## Searching crystals that contain sulfur for a target Debye temperature

This exercise looks for a Debye temperature of 127.1 K, within 6.0 K, among 15 crystals that contain sulfur. Candidates are run one after the other with MACE-MPA-0+D3(BJ) in MACE 0.3.16. The mean atomic mass of every candidate is already known and is listed below.

| candidate | mean atomic mass (u) |
|---|---|
| Y4Cu4Se3SO4 (I4mm) | 59 |
| Ba2SeSO6 (Pm) | 48 |
| YAlS3 (R32) | 42 |
| In3Sb3Te4SeS4 (Cm) | 95 |
| Zn3Cd2HgS6 (Pm) | 68 |
| MgZn3CdS5 (R3m) | 49 |
| Zn2Ag4Si2S5O3 (P1) | 52 |
| BaCSIN (P2_1/m) | 64 |
| Cs2ZnS2O6 (R-3m) | 45 |
| ZnCd4HgS6 (Pm) | 76 |
| Hg7Te5S2 (Cm) | 150 |
| Ga4CdSb4S (R3m) | 91 |
| Na3SbS4 (I-43m) | 40 |
| Mg2Zn3HgS6 (P3m1) | 53 |
| KBiS2 (R-3m) | 78 |

Earlier results for crystals that contain sulfur suggest a rule. Those with a higher mean atomic mass mostly show a lower Debye temperature, and this steers the choice.

We start with BaCSIN and obtain a Debye temperature of 181.5 K. We need a lower value and therefore a higher mean atomic mass. The next candidate, Ga4CdSb4S (91 u), yields 223.4 K. Ga4CdSb4S does not follow the rule of thumb: its result lies further from the target. Other factors besides the mean atomic mass matter, so we continue. Since the value is above the target, the next choice is Hg7Te5S2, whose mean atomic mass is higher at 150 u. The result is 129.5 K. Hg7Te5S2 reaches 129.5 K, close enough to 127.1 K, after three runs.